### Searching films that contain aluminium for a chosen electron affinity

The target is an electron affinity of 2.714 eV, within 0.060 eV, and the candidates are 8 films that contain aluminium. Calculations with HSE03 in the unnamed plane-wave code are run for one of them at a time. The geometry of each crystal comes from an earlier relaxation with PBEsol.

For each candidate the band gap is known from earlier calculations, and the values are as follows.

<table>
<tr><th>candidate</th><th>crystal structure</th><th>film</th><th>band gap (eV)</th></tr>
<tr><td>AlInP2(110)</td><td>Pmc2_1</td><td>10.4 Å</td><td>2.10</td></tr>
<tr><td>Li10V3Al5Co2O20(100)</td><td>–</td><td>10 Å, Co at the surface</td><td>0.38</td></tr>
<tr><td>AlBiO3(11-20)</td><td>R-3</td><td>7.6 Å</td><td>3.62</td></tr>
<tr><td>AlIn4As2P3(11-20)</td><td>R3m</td><td>6.2 Å</td><td>0.96</td></tr>
<tr><td>TaAlO4(001)</td><td>C2/m</td><td>18.4 Å</td><td>5.19</td></tr>
<tr><td>ScAlGaN3(11-20)</td><td>P3m1</td><td>4.8 Å</td><td>2.23</td></tr>
<tr><td>AlGa4P5(11-20)</td><td>R3m</td><td>7.7 Å</td><td>1.74</td></tr>
<tr><td>Li2VAlO4(100)</td><td>–</td><td>10 Å, V at the surface</td><td>2.65</td></tr>
</table>

We are guided by earlier results for films that contain aluminium, in which those with a larger band gap mostly show a smaller electron affinity.

The search begins with Li10V3Al5Co2O20(100), whose electron affinity turns out to be 3.870 eV.

The result exceeds the target. Next comes ScAlGaN3(11-20), with a larger band gap of 2.23 eV, and it gives 2.723 eV.

That matches the target of 2.714 eV, so this crystal is the one sought.